Our goal is a Poisson's ratio of 0.240 for CdSe (wurtzite), within 0.002, and the setting we can change is the share of Se replaced by S. We find it by running Stillinger-Weber calculations in LAMMPS. It helps to know from the start that runs are possible only at 0, 16.7, 50, 83.3 and 100 % and at no setting in between.

Our first calculation is at 0 %, and the result is 0.255. A value that is too high at an extreme setting narrows the search a good deal: only the settings on one side are left. Following this, we move on to 50 %. The calculation gives 0.239. Because this is within the tolerance, the search is finished after two runs.